The question is: what strain along [001] under uniaxial stress brings the Poisson's ratio of Li2Se (antifluorite) to 0.190, to within 0.001? The calculations use PBEsol in Quantum ESPRESSO 7.5. The available settings are -1.6, -0.8, 0, +0.8 and +1.6 %. Values between them cannot be run.

The first setting tried is 0 %, which gives 0.195. The value is above the target. With only one run we cannot tell which way to move, so we try +0.8 %. The result is 0.193. A linear estimate from the last two runs puts the target near +2.00 %. We use the closest available setting, +1.6 %. It gives 0.190. This is within the tolerance, so the search ends.